Take 10 films that contain indium. We're looking for an ionisation energy of 5.843 eV, to within 0.040 eV. We compute one candidate at a time, with r2SCAN in VASP 6.6.1. Each candidate has a known band gap from earlier calculations. They are listed below.

```
candidate	crystal structure	film	band gap (eV)
InBP2(11-20)	R3m	7.3 Å	0.80
ScInO3(0001)	R-3	14.3 Å	3.45
AlIn2AsP2(010)	Cm	6.2 Å	0.90
LiInSi2O6(001)	C2/c	7.6 Å	2.15
Ga4InP5(010)	Cm	3.9 Å	2.16
Sc3InN4(100)	I4/mmm	11.3 Å	1.60
AlInAsP(11-20)	P3m1	8.2 Å	2.02
InP(11-20)	wurtzite	8.3 Å	1.86
AlGaIn2P4(010)	Cm	4.0 Å	2.25
GaInAsN(11-20)	P3m1	7.5 Å	0.83
```

Earlier results for films that contain indium show a pattern. Those with a larger band gap mostly have a higher ionisation energy. We use that to pick the next candidate.

The first run is GaInAsN(11-20), and it gives 5.288 eV.

Below target. Next is Sc3InN4(100), whose band gap is larger, at 1.60 eV. We get 4.105 eV.

That's the wrong way for Sc3InN4(100), even though the rule of thumb said otherwise. So the band gap isn't everything. The search goes on. To bring the value up, AlGaIn2P4(010) with a larger band gap (2.25 eV) is calculated next: 5.835 eV.

So this is the crystal we were looking for.